## Exercise: adjusting the biaxial strain in the (0001) plane to set the maximum zone-centre phonon frequency without LO shift of MgGeN2 (R3m)

The task is to find the biaxial strain in the (0001) plane at which MgGeN2 (R3m) has a maximum zone-centre phonon frequency without LO shift of 772 cm⁻¹, within 1 cm⁻¹. The calculations are carried out with PET-OMat-S in UPET. Calculations can only be run at the following settings: -0.75, 0, +0.75 and +1.5 %.

A first run at -0.75 % yields 791 cm⁻¹. At the extreme setting the value is too high. With no setting further out to try, the search has to continue on the opposite side, and 0 % is the next candidate. Its result is 784 cm⁻¹. A linear estimate from the last two runs puts the target at about +1.29 %. The nearest setting we can use is +1.5 %, giving 772 cm⁻¹. This is within the tolerance, so the search stops here.